## Finding a crystal with a chosen ionisation energy among films that contain antimony

Which of 14 films that contain antimony had an ionisation energy of 5.08 eV, within 0.02 eV? To find out, we calculated the ionisation energy of one candidate at a time, using PBE in GPAW 26.7.0.

We began by looking up the mean nearest-neighbour distance of each candidate, which earlier calculations had already provided. These values are collected here.

```
candidate	crystal structure	film	mean nearest-neighbour distance (Å)
Al2SbAs(11-20)	R3m	8.5 Å	2.5213
BiSbTe2S(010)	C2/m	6.3 Å	2.7081
Al6SbAs4P(010)	Cm	18.4 Å	2.4550
Al2InSb3(11-20)	P3m1	6.7 Å	2.7114
GaSb(001)	Pa-3	3.8 Å	2.6454
Al2GaSbAs2(100)	I-4m2	8.4 Å	2.5096
AlInSbP(11-20)	R3m	6.5 Å	2.4871
GaInSbAs(010)	Pmm2	11.0 Å	2.6353
Al3SbAsP(11-20)	P3m1	4.1 Å	2.4047
Ga3SbAs2(010)	Imm2	12.6 Å	2.5264
AlIn2Sb2As(11-20)	P3m1	4.5 Å	2.6450
GaIn2Sb2As(11-20)	P3m1	6.7 Å	2.6720
Ga2SbAs(11-20)	P3m1	6.3 Å	2.5295
AlIn2SbAs2(100)	Imm2	8.7 Å	2.6030
```

Our choice was guided by earlier results for films that contain antimony. In those, a larger mean nearest-neighbour distance had mostly come with a lower ionisation energy.

As the first candidate we took Ga3SbAs2(010). The result was 4.60 eV. We were below the target. Following the rule of thumb, we tried Al6SbAs4P(010), whose mean nearest-neighbour distance of 2.4550 Å is smaller. The result was 5.17 eV. The last two results defined a straight line, which met the target at a mean nearest-neighbour distance of about 2.4663 Å. We chose AlInSbP(11-20) (2.4871 Å) as the closest match and obtained 5.07 eV. Since this matched the target of 5.08 eV closely enough, we had found the crystal we wanted.